**Setting the surface energy of TiNiSn (half-Heusler) by thickness of a film with (110) faces**

Target: a surface energy of 1.976 J/m² for TiNiSn (half-Heusler), tolerance 0.008 J/m². Variable: thickness of a film with (110) faces. Calculations: MACE-MPA-0+D3(BJ) in MACE. Runs are available only at the following settings: 4.1, 6.2, 8.3 and 10.4 Å.

The search starts at 6.2 Å, which gives 2.085 J/m².

Too high. To establish the direction, the next run is at 10.4 Å, which gives 2.142 J/m².

The result moved away from the target, so the search reverses to 4.1 Å, which gives 1.982 J/m².

The target of 1.976 J/m² is met within tolerance, and the search stops here.